The number of layers at which CuI (P4/nmm) reaches a chosen ionisation energy

For CuI (P4/nmm), the ionisation energy is to be brought to 4.807 eV, within 0.005 eV, by choosing the number of layers. Calculations with r2SCAN+D3(BJ) in VASP 6.6.1 at different settings settle the question. Calculations are available only at 1, 2, 3 and 5 layers, so the answer has to be chosen from among these settings.

The first run, at 2 layers, gives 4.841 eV. That lies above the target. To learn which way to move, we add a run at 1 layer, which gives 4.899 eV.

The direction was wrong. Going to the other side, to 3 layers, yields 4.808 eV. That is close enough to the target, and the search is complete after three runs.